Search over 10 crystals of space group I4/mmm for a formation energy of -0.3545 eV/atom, to within 0.0400 eV/atom. Calculations: r2SCAN in the unnamed plane-wave code, one crystal at a time.

Mean nearest-neighbour distance for each candidate, from earlier calculations:

| candidate | mean nearest-neighbour distance (Å) |
|---|---|
| Zn3Ge2As2O2 | 2.337 |
| WSi2 | 2.590 |
| Nb2Ru | 2.761 |
| HfTa3C4 | 2.246 |
| Ta2Mo3 | 2.745 |
| Nb3CN2 | 2.164 |
| Ti2MoN3 | 2.109 |
| NbGa3 | 2.681 |
| ZrTa2Nb2N5 | 2.202 |
| Be12Ni | 2.135 |

Earlier results for crystals of space group I4/mmm show that those with a larger mean nearest-neighbour distance mostly have a higher formation energy. Used this to choose the next candidate.

1. For Nb2Ru, taken first, the calculated formation energy is -0.2272 eV/atom.
2. Since the last result is too high, tried NbGa3 (a smaller mean nearest-neighbour distance, 2.681 Å) and got -0.3493 eV/atom.

This is the crystal sought (target -0.3545 eV/atom). Search stopped after two runs.